### Searching crystals that contain tin for a chosen density of states near the Fermi level

This search goes through 11 crystals that contain tin to find one with a density of states near the Fermi level of 0.56 states/eV per atom, within 0.01 states/eV per atom. Candidates are calculated one by one with rev-vdW-DF2, using Quantum ESPRESSO 7.5. Earlier calculations give the mean nearest-neighbour distance of each candidate, as listed below.

```
candidate    structure  mean nearest-neighbour distance (Å)
NbSn2Se3S3        P3m1                                 2.61
TiSnTe2Se2        P3m1                                 2.77
SnTe2           P6_3mc                                 3.02
Hf2Ge2SnC         P3m1                                 2.42
SnPbSbF           Amm2                                 2.87
Ge2Sn2Pb3C3       P3m1                                 2.39
SnC               P3m1                                 2.07
WSnTe4            P2/m                                 2.78
HgSnS2            P4mm                                 2.64
SnPbTeSe2          R3m                                 2.87
Pt2SnSe6         P-3m1                                 2.60
```

Among crystals that contain tin, a larger mean nearest-neighbour distance mostly goes with a higher density of states near the Fermi level, as earlier results show. We use this to choose among the candidates.

First, Ge2Sn2Pb3C3 is calculated. The result is a density of states near the Fermi level of 0.23 states/eV per atom.

The value is short of the target, so a crystal with a larger mean nearest-neighbour distance comes next. For SnPbSbF, with 2.87 Å, the result is 0.42 states/eV per atom.

Too low. Following the rule of thumb, we pick SnTe2, with a larger mean nearest-neighbour distance of 3.02 Å. The result is 0.56 states/eV per atom.

This crystal meets the target of 0.56 states/eV per atom within the tolerance. The search ends here, after three runs.